**Adjusting pressure to reach a target maximum zone-centre phonon frequency without LO shift in NiAs (NiAs type)**

The aim is to find the pressure at which the maximum zone-centre phonon frequency without LO shift of NiAs (NiAs type) reaches 307.8 cm⁻¹, within 2.0 cm⁻¹, using PET-OMat-S calculations in UPET. We can run the calculations at 0, 2.5, 5, 7.5 and 10 GPa, and at no other settings.

A first run at 0 GPa comes out at 271.8 cm⁻¹. Too low at the extreme setting means the remaining settings are all on one side. The next run uses 5 GPa and returns 294.8 cm⁻¹. From the last two runs, a straight line puts the target at about 7.8 GPa. Closest to that is 7.5 GPa, with a result of 307.0 cm⁻¹. That is close enough to 307.8 cm⁻¹, and the search stops after three runs.